At what strain along [1-100] under uniaxial stress does the transverse strain of Al6C3N2 (R-3m) equal 0.125 % to within 0.030 %? This is determined by GAM calculations in VASP. Only the settings -1, -0.5, +0.5 and +1 % can be computed.

The search begins at +1 %, where the value obtained is -0.268 %. The setting +0.5 % is chosen next, since the value so far is too low and a crystal that is stretched in one direction usually shrinks across it. The calculation at +0.5 % gives -0.131 %. A straight line through the two most recent runs puts the target at roughly -0.43 %. The next run uses -0.5 %, the closest possible setting, and yields 0.119 %. The deviation from 0.125 % is within the tolerance. The search is complete after three runs.